# Finding the biaxial strain in the (001) plane that gives Pd3PtSe4S4 (P-1) a set density

The density of Pd3PtSe4S4 (P-1) depends on the biaxial strain in the (001) plane. We look for the setting that gives 6.67 g/cm³, within 0.02 g/cm³. Each run uses PBEsol in VASP. The runs exist for -1.5, 0, +1.5 and +3 %, and for no other settings.

The first run, at 0 %, gives 6.57 g/cm³. We fall short of the target. A second run at +3 % shows the direction. It gives 6.76 g/cm³. The linear estimate from the last two runs is about +1.6 %. The nearest setting we can use is +1.5 %. The result is 6.67 g/cm³. This lies within the tolerance of the target, so the search ends.